The aim is to find the biaxial strain in the (10-10) plane at which the mean nearest-neighbour distance of C (P6_3/mmc) reaches 1.4915 Å, within 0.0030 Å. This is determined by a series of non-SCC DFTB calculations in DFTB+ 25.1. Calculations are available only at the following settings: -4.5, -3, -1.5 and 0 %.

The first run, at 0 %, gives 1.5437 Å.

The result up to this point is too high. Given that stretching a crystal usually moves its atoms apart, the setting −3 % is examined next. It gives 1.5117 Å.

The last two results, joined by a straight line, point to about −4.9 %. Calculation at the nearest available setting, −4.5 %, returns 1.4914 Å.

With this result inside the tolerance, the search is complete after three runs.